We look for the biaxial strain in the (001) plane that brings the density of FeMoB (Fmmm) to 8.00 g/cm³, with a tolerance of 0.02 g/cm³, using PBE calculations in Quantum ESPRESSO 7.5. The set of available settings is limited to 0, +1, +2 and +3 %.

At 0 %, the first calculation gives 8.30 g/cm³. The value so far is too high. Since stretching a crystal usually lowers its density, the next setting should be +1 %, which gives 8.19 g/cm³.

A straight line through the last two runs reaches the target at about +2.7 %. The nearest available setting is +3 %, which gives 7.99 g/cm³. As this falls within the tolerance, we stop the search, having made three runs in total.